We want the biaxial strain in the (10-10) plane at which InP (wurtzite) has a band gap of 1.575 eV, give or take 0.005 eV. To find it we run HSE06 calculations with VASP. We're limited here, because the only settings available for a run are -2.4, -1.6, -0.8 and 0 %.

The first run is at -1.6 %, and it comes out at 1.558 eV. The value falls short, and with only one point we don't know which way to go. A second run at 0 % gives 1.474 eV. That step went the wrong way, so the next run is at -2.4 % on the other side, giving 1.585 eV. What we end up with is a target, 1.575 eV, caught between -2.4 % and -1.6 %, two adjacent settings whose results both miss it by more than the tolerance. Of the two, -2.4 % comes closer, giving 1.585 eV, and a linear estimate between them places the target at about -2.10 %.